### Screening crystals that contain silicon by effective electron mass

Which of 11 crystals that contain silicon has an effective electron mass of 0.636 mₑ, within 0.020 mₑ? This is found by calculations with PBEsol in GPAW 26.7.0, one candidate at a time. Earlier calculations give the following values of minimum direct gap for the candidates.

| candidate | minimum direct gap (eV) |
|---|---|
| MgSiN2 (Pna2_1) | 4.50 |
| ZnSiO3 (R3c) | 3.69 |
| ZnCdSi2O6 (Cm) | 1.40 |
| HfSiO4 (P6_3mc) | 4.91 |
| SiGe2SnO8 (Immm) | 1.93 |
| SiGe (P-3m1) | 0.59 |
| ZrSiGeO6 (P2) | 4.70 |
| SiGeO4 (P-6m2) | 3.85 |
| Si6GeSnO16 (C2) | 3.93 |
| Zn3In2Si3N8 (Pm) | 0.67 |
| Si2GeSnO8 (P3) | 3.44 |

It has been found for crystals that contain silicon that, where the minimum direct gap is larger, the effective electron mass is mostly larger as well. This guides the search.

The first choice is MgSiN2, with a result of 0.357 mₑ. Too low a value is found. Next comes HfSiO4, whose minimum direct gap is larger, at 4.91 eV. The result is 0.649 mₑ. With this crystal, the search is complete after two runs.